Among 12 crystals that contain iodine, we look for one whose effective electron mass comes to 0.60 mₑ, allowing 0.02 mₑ. The effective electron mass is obtained with PBE in SIESTA, candidate by candidate.

Each candidate has a band gap known from earlier calculations. These values appear in the following table.

```
candidate              band gap (eV)
Ba4ICl3F4 (I4mm)                 5.2
CsGeI3 (P4/mbm)                  0.6
KIO4 (F-43m)                     1.7
CsGeI2Br (Pmmm)                  1.6
CsSnI3 (P4/mbm)                  0.7
Rb5ICl4 (P4/mmm)                 4.0
Cs2SnI4Br2 (Imm2)                0.4
KNa3I4 (Pm-3m)                   3.6
K5ICl4 (P4/mmm)                  4.0
BaCaAsI (Pmm2)                   0.6
Cs4In3TlI8 (P-3m1)               2.5
Na12I2BrClO4 (I4/mmm)            2.1
```

Within crystals that contain iodine, earlier results show the effective electron mass mostly rising as the band gap does, so that a larger band gap points to a larger effective electron mass. This guides the selection.

We begin with KNa3I4, which gives 0.31 mₑ. With the last value too low, Ba4ICl3F4 is taken next, as its band gap (5.2 eV) is larger. The calculation yields 0.61 mₑ. That matches the target of 0.60 mₑ within the tolerance, so this is the crystal that was looked for.